Which of 8 crystals that contain platinum has a longitudinal speed of sound of 3.603 km/s, within 0.020 km/s? We calculate the longitudinal speed of sound one candidate at a time with CHGNet 0.3.0 in the chgnet package. Known values of the mean nearest-neighbour distance, from earlier calculations, are as follows:

```
candidate           mean nearest-neighbour distance (Å)
InPt3 (Cu3Au type)                                 2.86
GaPt3 (Cu3Au type)                                 2.79
AuPt (P4/mmm)                                      2.80
ZnPt3 (Cu3Au type)                                 2.78
AlPt3 (Cu3Au type)                                 2.78
PtSn2 (fluorite)                                   2.82
MnPt3 (Cu3Au type)                                 2.78
PtRu2 (CdI2 type)                                  2.65
```

Candidates are chosen using a trend seen in earlier results for crystals that contain platinum. Those with a larger mean nearest-neighbour distance mostly show a lower longitudinal speed of sound.

1. Starting with PtRu2, we obtain 4.818 km/s.
2. Too high. The next choice is ZnPt3, whose mean nearest-neighbour distance of 2.78 Å is larger, and its result is 3.730 km/s.
3. The straight line through the last two results reaches the target at a mean nearest-neighbour distance of about 2.80 Å. Next is AuPt, whose mean nearest-neighbour distance of 2.80 Å is nearest, and the result is 3.550 km/s.
4. A straight line through the last two results puts the target at a mean nearest-neighbour distance of about 2.79 Å. Of the remaining candidates, GaPt3 comes nearest (2.79 Å), and it gives 3.601 km/s.

That meets the target of 3.603 km/s within the tolerance. The search ends here, after four runs.